The density of 11 crystals that contain oxygen is calculated one candidate at a time, with SevenNet-l3i5 in SevenNet, until one comes within 0.080 g/cm³ of 6.848 g/cm³.

The mean atomic mass of each candidate is already known and is listed below.

| candidate | mean atomic mass (u) |
|---|---|
| Sr2MnAlO6 (P4/mmm) | 35 |
| La2Zr2O7 (Fd-3m) | 52 |
| BaSrTi2O6 (I4mm) | 42 |
| Zr3O (R-3c) | 72 |
| LiScRu2O6 (I-42m) | 35 |
| Zn3CdO4 (Amm2) | 47 |
| Ca4PtO6 (R-3c) | 41 |
| SrCaZr2O6 (Imm2) | 41 |
| CuScO2 (P3m1) | 35 |
| Ca9Ge2SnO3 (P-3m1) | 45 |
| ZrSn2Pb3O9 (Amm2) | 73 |

In selecting candidates, use was made of the observation that crystals that contain oxygen with a higher mean atomic mass mostly have a higher density, according to earlier results.

The search begins with Sr2MnAlO6, which gives 5.115 g/cm³. The value falls short of the target. The next candidate therefore has a higher mean atomic mass: La2Zr2O7, at 52 u, which gives 5.883 g/cm³. A linear estimate from the last two results places the target near a mean atomic mass of 73 u. The closest remaining candidate is ZrSn2Pb3O9 (73 u), which gives 8.253 g/cm³. To lower the result, a candidate with a lower mean atomic mass is selected: Zr3O (72 u), giving 6.608 g/cm³. The search ended without a result. On the evidence of the computed values and the rule that guided the selection, the sought crystal would have a mean atomic mass between 72 u and 73 u, but none of the remaining untried candidates falls within that range. The closest value obtained was that of Zr3O, at 6.608 g/cm³.